This search identifies, among 16 crystals of three elements, a crystal whose effective electron mass equals 0.211 mₑ within 0.050 mₑ, calculating one candidate at a time (PBE, CP2K). From earlier calculations, the candidates have the following band gaps:

| candidate | band gap (eV) |
|---|---|
| Ca3ReH7 (P6_3/mmc) | 1.432 |
| ScAgO2 (R3m) | 1.796 |
| Si3Ge3N8 (R3) | 2.823 |
| Si4Ge5Sn (Cm) | 0.298 |
| Ca4TeSe3 (Cm) | 2.498 |
| YAgS2 (R-3m) | 2.051 |
| SrZrO3 (cubic perovskite) | 3.266 |
| Cd2SeS (Cm) | 0.727 |
| CaTi2O5 (Pmmn) | 3.019 |
| Rb4SnS4 (P-43m) | 1.756 |
| Zr3HfO8 (P2) | 4.297 |
| Ga2MoO6 (P4_2/mnm) | 0.472 |
| CaMg2Bi2 (P-3m1) | 0.387 |
| Si2CO6 (C222) | 6.742 |
| HfTiO4 (P-3m1) | 3.414 |
| YGaN2 (R3m) | 0.969 |

Guided by earlier results, in which crystals of three elements with a larger band gap mostly show a larger effective electron mass, the search proceeds accordingly.

For Ca4TeSe3, the first candidate, the effective electron mass is 0.301 mₑ. To lower the result, the next candidate has a smaller band gap: YAgS2 at 2.051 eV, yielding 1.088 mₑ. Against the rule of thumb, the value for YAgS2 moved away from the target. The band gap is therefore only a partial guide, and the search proceeds. To lower the result, the next candidate has a smaller band gap: Si4Ge5Sn at 0.298 eV, yielding 0.181 mₑ. With this result, the crystal matching 0.211 mₑ is found.